Using PBE in GPAW, we look through 8 crystals of space group I-4m2 that contain carbon one by one for a formation energy of 1.1293 eV/atom, within 0.0300 eV/atom. Earlier calculations provide the mean nearest-neighbour distance for every candidate, shown here.

| candidate | mean nearest-neighbour distance (Å) |
|---|---|
| Si3GeC2 | 2.0067 |
| Si2PbC3 | 1.9785 |
| GeSn3C2 | 2.3150 |
| Si2GeC3 | 1.9196 |
| Si2SnC3 | 1.9617 |
| GePb3C2 | 2.4274 |
| Si3Ge2C | 2.2121 |
| TiSi2C3 | 1.9296 |

Among crystals of space group I-4m2 that contain carbon, a larger mean nearest-neighbour distance has mostly gone with a higher formation energy in earlier results. We use this to choose the next candidate.

A first calculation, for Si3Ge2C, yields a formation energy of 0.3075 eV/atom. The result is too low. Choosing a larger mean nearest-neighbour distance, we take GePb3C2, whose mean nearest-neighbour distance is 2.4274 Å, and get 1.1215 eV/atom. This crystal is the one sought, which ends the search after two runs.